For ZnCd4Te5 (Cm), I searched for the share of Cd replaced by Hg that gives a lattice parameter b of 7.8390 Å, within 0.0009 Å. The runs used Stillinger-Weber in LAMMPS 22 Jul 2025. Any run would have to use one of 0, 25, 62.5, 87.5 and 100 %.

The first run, at 100 %, gives 7.8210 Å. My first run sat at the very end of the available settings. Its value came out too low. So the search can only move in one direction. I ran 87.5 % next. The result is 7.8250 Å. The direction was right, the distance too short. The next run, at 62.5 %, gives 7.8308 Å. Drawing a straight line through the last two points puts the target near 27 %. The nearest setting I can use is 25 %. It gives 7.8353 Å. The last step helped, but not enough. 0 %, further along, gives 7.8393 Å. This one is within the tolerance. The search is finished. For exactly 7.8390 Å, interpolation between the runs gives about 1.9 %.

The table below lists every run in the order it was done.

| share replaced (%) | b (Å) |
|---|---|
| 100 | 7.8210 |
| 87.5 | 7.8250 |
| 62.5 | 7.8308 |
| 25 | 7.8353 |
| 0 | 7.8393 |